Step by step: reaching a chosen volume per atom in Al6AsP5 (Cm) by changing the strain along [001] under uniaxial stress

Our question is simple to state: what strain along [001] under uniaxial stress brings the volume per atom of Al6AsP5 (Cm) to 21.638 Å³, to within 0.020 Å³? Calculations with GFN1-xTB in tblite 0.8.0 will tell us. Runs are available at -2, -1, 0, +1 and +2 % and at no other settings.

Our starting point is 0 %, which gives 21.436 Å³. The result is too low, and stretching a crystal usually gives it more volume. Following that, we choose +2 % for the next run and obtain 21.643 Å³.

We are now close enough to the target of 21.638 Å³, and the search is complete after two runs. Interpolated between the runs, the setting for exactly 21.638 Å³ is about +1.95 %.